**What biaxial strain in the (0001) plane gives Cd6Te5Se (P31m) the band gap we are after**

The question is simple: for which biaxial strain in the (0001) plane does the band gap of Cd6Te5Se (P31m) come to 0.530 eV, within a margin of 0.002 eV? Calculations with PBE in VASP 6.6.1 supply the answer. Any answer has to come from a short list, since runs are available at 0, +0.8, +1.6 and +2.4 % and nowhere in between.

We begin at +1.6 %, which yields 0.495 eV. The result lies below the target. To learn which way to move, we need a second point, so the next run is at +0.8 %. It comes out at 0.526 eV. The change was in the right direction, though too small. Pushing on to 0 % gives 0.530 eV. That is within the tolerance, so the search stops here.